CdSe (wurtzite): volume per atom as controlled by biaxial strain in the (11-20) plane

The aim is to find the biaxial strain in the (11-20) plane at which CdSe (wurtzite) has a volume per atom of 30.102 Å³ (tolerance 0.050 Å³). Calculations were run with PBE in the unnamed plane-wave code. The available settings are limited to -1.6, -0.8, 0, +0.8 and +1.6 %.

A first calculation at 0 % returns 29.756 Å³.

The current value is too low, and stretching a crystal usually gives it more volume. The search therefore continued with +0.8 %, which produced 29.990 Å³.

The change was in the right sense but insufficient, so +1.6 % is tried, with a result of 30.234 Å³.

Neither +0.8 % nor +1.6 % gives a result within the tolerance, although 30.102 Å³ lies between them. Of the two, +0.8 % is nearer, with 29.990 Å³. A linear estimate between the two results puts the target at about +1.17 %.